The volume per atom of Cd3SnTe2S2 (P4/mmm) should come to 24.54 Å³, within 0.04 Å³. I searched for the pressure that does this, using PBEsol in the unnamed plane-wave code. The calculations can only be done at 0, 0.5, 1 and 2 GPa, so those are the values to pick from.

At 1 GPa, the result was 24.16 Å³. The value is too low. From physics, pressure lowers the volume per atom. So the next run uses 0 GPa. The result is 24.56 Å³. This lies within the tolerance of the target. The search took two runs.